## Finding a wanted ionisation energy among films with (010) faces

Among 11 films with (010) faces, I wanted to find one with an ionisation energy of 4.234 eV, allowing 0.100 eV. Rather than calculating all of them, I computed the ionisation energy with AM05 in SIESTA 5.4.2 for one candidate after another. The crystal structures used here had previously been relaxed with PBEsol. The table below gives the band gap for each candidate, as obtained in earlier calculations.

```
candidate,crystal structure,film,band gap (eV)
GaInS3(010),Cc,10.0 Å,0.61
SiGe(010),C2/c,"11.8 Å, H-capped",0.99
In3SbP2(010),Imm2,12.9 Å,0.62
SrCaCd4Sb4(010),C2/m,9.4 Å,0.87
BaAg2SnSe4(010),I222,7.4 Å,1.47
SiSn(010),Cm,"4.2 Å, H-capped",1.89
MgSnO2(010),P2_1/m,3.5 Å,1.72
SiGeAs2O(010),Cc,12.7 Å,0.89
ZrO2(010),Pnma,3.4 Å,4.25
SnPb2TeSe2(010),Imm2,9.3 Å,0.50
VTlO3(010),Pbcm,5.5 Å,3.10
```

My choice is guided by earlier results for films with (010) faces, in which those with a larger band gap mostly also show a higher ionisation energy. I began with GaInS3(010), for which the ionisation energy comes out as 5.429 eV. Too high. The next choice is therefore SnPb2TeSe2(010), with a smaller band gap of 0.50 eV. Its result is 4.216 eV. With this, I have found the crystal sought. The search took two runs.